**Determination of the biaxial strain in the (001) plane at which Si (C2/m) attains a specified volume per atom**

At which biaxial strain in the (001) plane does the volume per atom of Si (C2/m) come to 21.15 Å³, to within 0.03 Å³? This is answered here by modified Tersoff calculations using LAMMPS. No settings other than -0.8, 0, +0.8 and +1.6 % are available for runs.

At 0 %, a value of 20.95 Å³ is obtained. The current value being too low, the next setting is taken on the side indicated by the fact that stretching a crystal usually gives it more volume. At +1.6 %, 21.37 Å³ is found.

A linear estimate from the last two results places the target near +0.76 %. The closest setting available is +0.8 %, which yields 21.16 Å³. The tolerance is met, and no further runs are needed. In all, three runs were made.